# Choosing one of the crystals of two elements by its volume per atom

The question here was which of the 13 crystals of two elements reaches a volume per atom of 24.9 Å³ to within 1.0 Å³. I used PBE in VASP and calculated the candidates one after the other.

For every candidate the mean atomic mass was known beforehand, as shown in the table.

| candidate | structure | mean atomic mass (u) |
|---|---|---|
| Ca2S | cubic Laves | 37 |
| TiO2 | fluorite | 27 |
| InSe5 | P4/mmm | 85 |
| Ba2Au3 | Pm-3m | 173 |
| AlC5 | P6/mmm | 15 |
| Si2C | antifluorite | 23 |
| Si2Br3 | P-3m1 | 59 |
| CaS2 | Cmmm | 35 |
| RuC5 | P6/mmm | 27 |
| CaZr3 | Cu3Au type | 78 |
| GaB | Fd-3m | 40 |
| Zr4Si3 | P-43m | 64 |
| Ru2Mo | P-3m1 | 99 |

Earlier results for crystals of two elements show that those with a higher mean atomic mass mostly have a larger volume per atom. I used this to guide my choice. For Si2C, the first candidate, I got a volume per atom of 12.9 Å³. Because the result was too low, I looked for a higher mean atomic mass and chose Zr4Si3 at 64 u. I got 24.9 Å³. That meets the target of 24.9 Å³ within the tolerance, so this is the crystal I wanted, found after two runs.